# YGaN2 (P-4m2): setting the band gap by adjusting the pressure

The question was at which pressure the band gap of YGaN2 (P-4m2) reaches 0.425 eV, to within 0.005 eV. I've tried to answer it with optB88-vdW calculations in CP2K 2026.2. I should mention that I'm limited to 0, 2.5, 5 and 7.5 GPa, and runs at any other setting aren't possible.

To begin with I did a run at 0 GPa and got 0.388 eV. The first run used a setting at one end of the range, and its result was too low. That leaves only the settings on one side, so I tried 5 GPa next, which gave 0.455 eV. Going by a straight line through the two most recent runs, the target should lie near 2.8 GPa. I used the nearest available setting, 2.5 GPa, which gave 0.423 eV. That falls within the tolerance, so no further runs were needed.